**Fe4CoPt3 (I4/mmm): finding the biaxial strain in the (001) plane that gives the wanted maximum atomic spin moment**

At what biaxial strain in the (001) plane does the maximum atomic spin moment of Fe4CoPt3 (I4/mmm) reach 2.98 μB, within 0.01 μB? We answer this with PBE calculations in SIESTA 5.4.2. Only a fixed set of settings can be run: -1.2, 0, +1.2 and +2.4 %.

The first run, at -1.2 %, gives 2.90 μB.

Since the first setting was at the end of the list and gave a value that is too low, the remaining settings all lie on one side. We take +1.2 %. The result is 2.98 μB.

That falls within the tolerance. We are done after two runs.